# Finding the biaxial strain in the (001) plane that gives ScTaO4 (Cmc2_1) a chosen minimum direct gap

At which biaxial strain in the (001) plane does the minimum direct gap of ScTaO4 (Cmc2_1) reach 3.35 eV, within 0.02 eV? This section answers the question with revPBE calculations in VASP. Note the two steps: the structures were relaxed with PBEsol, and the properties were calculated afterwards with a different method. The runs can only be made at the following settings: 0, +1, +2 and +3 %.

We start at 0 %. This gives 3.51 eV.

The first run used a setting at one end of the range, and its value came out too high. Only settings on one side remain, so the next run uses +1 %. It gives 3.36 eV. Since this is close enough to 3.35 eV, the search is complete.